Our question concerns HfSeS (P3m1): which biaxial strain in the (0001) plane yields a band gap of 0.61 eV within 0.02 eV? We proceed by running PBE+D3(BJ) calculations in VASP 6.6.1. Calculations are available only at -1, -0.5, 0, +0.5 and +1 %, so the answer has to be one of these settings.

We begin at +1 % and obtain 0.69 eV.

Starting from the end of the range gave a value that was too high. That leaves settings on one side only. With +0.5 % the result is 0.62 eV. The result is therefore acceptable and no further runs are needed.